For Ti4CN3 (Pmmm), I want to know at which pressure the mean nearest-neighbour distance equals 2.0971 Å to within 0.0010 Å. I run the unnamed code with PBEsol at a series of settings to find out. Runs are possible only at 0, 3, 6, 9 and 12 GPa, so the answer has to come from these settings.

At 0 GPa I get 2.1042 Å.

The value so far was too high. Since pressure usually brings the atoms closer together, I moved to 6 GPa, on the side this points to, and obtained 2.0909 Å.

Fitting a line to the last two runs puts the target at about 3.2 GPa, so I went to 3 GPa as the nearest setting. It gives 2.0973 Å.

With that, the target of 2.0971 Å is met within the tolerance, after three runs in total.